Calculations with HSE06@PBE, performed with GPAW 26.7.0, are used to establish at which thickness of a film with (001) faces the electron affinity of Mg2ZnO3 (Immm) comes to 3.26 eV within 0.03 eV. Prior to these calculations, the structures had been relaxed with PBE. The settings open to calculation are restricted to 4.5, 9.1, 13.6 and 18.1 Å.

A first calculation is made at 13.6 Å, giving 2.72 eV. This falls short of the target, but one run alone does not reveal how the value responds to the setting. A second run at 18.1 Å gives 2.69 eV. This step proved to be in the wrong direction. The next calculation, on the opposite side at 4.5 Å, gives 3.28 eV. The target is thus met at 4.5 Å, with 3.28 eV, after three runs.